We wish to identify which of 10 crystals with the wurtzite structure comes within 0.10 eV of a band gap of 1.22 eV. Each candidate is calculated separately in Quantum ESPRESSO with PBE+D3(BJ). Earlier calculations have already given the volume per atom of every candidate. These values are collected in the following table.

| candidate | volume per atom (Å³) |
|---|---|
| CuI | 26.507 |
| InSb | 35.116 |
| AlSb | 29.027 |
| CdS | 25.186 |
| GaN | 11.532 |
| GaP | 20.181 |
| BiSb | 40.380 |
| MgO | 11.843 |
| AlN | 10.419 |
| GaSb | 28.788 |

Among crystals with the wurtzite structure, a larger volume per atom has mostly gone together with a smaller band gap in earlier results. This helps us decide which candidate to try next. Our starting candidate is InSb, whose band gap is found to be 0.00 eV. Because this is too low, the next run is for CuI, a crystal with a smaller volume per atom (26.507 Å³). It yields 1.28 eV. Its value matches the target of 1.22 eV within the tolerance, so this crystal is the one we sought.